**Matching a target band gap among crystals that contain sulfur**

The search looked for a band gap of 1.19 eV, within 0.10 eV, among 8 crystals that contain sulfur. Each candidate was calculated in turn in GPAW at the PW91 level. Before these calculations, all structures had been relaxed with LDA. The following table gives the known mean atomic mass of each candidate.

```
candidate          mean atomic mass (u)
Zn2GeSe2S2 (Fmm2)                  60.8
FeAsS (P2_1/c)                     54.3
Mg2SeS (R3m)                       39.9
NaTaSO2 (P4/mmm)                   53.6
GaIn3S4 (I-42m)                    67.8
NaLi3S2 (Fd-3m)                    18.0
LuMo6S8 (R-3)                      67.1
K3NaS2 (Fd-3m)                     34.1
```

The search was guided by a trend seen earlier for crystals that contain sulfur: where the mean atomic mass was higher, the band gap was mostly smaller. For the first candidate, FeAsS, the result was 0.79 eV. The value lay below the target, so NaTaSO2, with a lower mean atomic mass (53.6 u), followed. It gave 1.25 eV. The search ended here, since this was the crystal that had been sought.